The task is to find, among 9 crystals that contain iron, one with a volume per atom of 17.912 Å³ within 0.300 Å³. The volume per atom is calculated with revPBE in the unnamed plane-wave code, candidate by candidate. The mean atomic mass is available for all candidates:

| candidate | structure | mean atomic mass (u) |
|---|---|---|
| FeCoB2 | Pmn2_1 | 34.1 |
| FeIr3 | Cu3Au type | 158.1 |
| Fe4Ni3PdB8 | Cm | 37.0 |
| Lu2Fe3Si5 | Ibam | 65.8 |
| FeAu7 | Im-3m | 179.3 |
| Sc2Fe3Ru3C2 | P-4m2 | 58.5 |
| FeNiB2 | Pmn2_1 | 34.0 |
| Fe4NiPd3B8 | Cm | 43.0 |
| FePdB2 | Pmn2_1 | 46.0 |

In earlier results for crystals that contain iron, the volume per atom is mostly larger where the mean atomic mass is higher. This is used to pick candidates.

The first candidate is Lu2Fe3Si5, with a volume per atom of 14.593 Å³.

Below target. The next candidate, FeIr3, has a higher mean atomic mass of 158.1 u and gives 14.166 Å³.

FeIr3 goes against the expected trend and lands further from the target, so more than mean atomic mass matters here. The search continues. Since the value is too low, we pick FeAu7, whose mean atomic mass is higher at 179.3 u. The result is 17.848 Å³.

That matches the target of 17.912 Å³, so this crystal is the one sought. The search ends after three runs.